Memo: share of Zn replaced by Mg needed to reach a target lattice parameter a for ZnSe (zinc blende)

To find the share of Zn replaced by Mg that brings the lattice parameter a of ZnSe (zinc blende) to 5.6977 Å (within 0.0200 Å), a series of WC calculations was run in Quantum ESPRESSO. Runs are available only at 0, 25, 50, 75 and 100 %.

Starting at 0 % yields 5.6329 Å. Run one was made at the end of the range and returned too low a value. That leaves settings on one side only. 25 % comes next and gives 5.7093 Å. Since this is within tolerance, the search ends after two runs.